### Identifying crystals of space group I-4m2 with a target minimum optical phonon frequency

The aim is to identify, from 12 crystals of space group I-4m2, a crystal whose minimum optical phonon frequency equals 132.51 cm⁻¹ with a tolerance of 4.00 cm⁻¹. Candidates are calculated one after another with PET-OMat-S in UPET 0.3.1. Earlier calculations provide the bulk modulus for every candidate, as summarised in the following table.

```
candidate,bulk modulus (GPa)
Ge2SnPb2C,49.43
Al2CuAsSe2,65.10
LaCoAgSi2,103.38
MnFeCo2,127.25
TiAgRu2,196.38
NiCu2Ag,141.56
AlGa2In2As5,55.64
TiNiRuSi2,175.03
NbAl2Co,144.25
Al2CuAsS2,74.77
TaSi2C3,196.25
CeFeIrP2,98.57
```

Among crystals of space group I-4m2, previous calculations show that a higher bulk modulus generally accompanies a higher minimum optical phonon frequency. The selection is informed by this correlation.

Ge2SnPb2C is calculated first and gives 40.38 cm⁻¹. Since the result lies below the target, the next candidate should have a higher bulk modulus. The choice is NbAl2Co (144.25 GPa), giving 134.32 cm⁻¹. Agreement with 132.51 cm⁻¹ is achieved within the tolerance, identifying this crystal as the one sought.